Which of 14 crystals that contain copper has a phonon-limited resistivity at 300 K of 81 μΩ cm, within 2 μΩ cm? To find out, we calculate the phonon-limited resistivity at 300 K for one candidate after another with r2SCAN in the unnamed plane-wave code.

Below is the Drude plasma energy of every candidate as obtained in earlier calculations.

| candidate | Drude plasma energy (eV) |
|---|---|
| BaCuGe3 (I4mm) | 4.895 |
| YCu (CsCl type) | 5.356 |
| Cu2Ir (CdI2 type) | 6.766 |
| InCu4Sn (F-43m) | 6.310 |
| TiCu (P4/nmm) | 4.315 |
| TiTaCu (P4/nmm) | 5.219 |
| TiCu2 (P6/mmm) | 5.203 |
| Al2Cu (P2_1/m) | 7.674 |
| TiCu4Ru (F-43m) | 2.479 |
| TiCu4Ir (F-43m) | 3.206 |
| In3NiCu (P3m1) | 5.688 |
| Al2NiCu (P4/mmm) | 6.651 |
| InCu4Pd (F-43m) | 5.228 |
| LaCu2 (P6/mmm) | 5.259 |

To pick candidates, we rely on what earlier results for crystals that contain copper show: those with a higher Drude plasma energy mostly have a lower phonon-limited resistivity at 300 K.

The first candidate is TiCu2, and its phonon-limited resistivity at 300 K comes out as 23 μΩ cm.

Because the result is too low, we choose TiCu4Ru next, whose Drude plasma energy of 2.479 eV is lower. Its value is 80 μΩ cm.

That matches the target of 81 μΩ cm closely enough, and this crystal is the one the search was after.